Calculations with PBEsol, carried out in VASP, are used to find the strain along [100] under uniaxial stress that brings the uniaxial stress of Al4CuAu (Cccm) to 1.08 GPa, within 0.40 GPa. The data cover the settings -2.4, -1.2, +1.2 and +2.4 % and no others.

A first calculation at -1.2 % returns -2.13 GPa.

The value so far is too low. Since more stretching needs more tensile stress, the next setting is +2.4 %, on the side this points to. It gives 2.04 GPa.

Drawing a straight line through the two latest results puts the target near +1.6 %. At +1.2 %, the nearest setting, the result is 1.07 GPa.

The search is complete after three runs, since the result lies within the tolerance.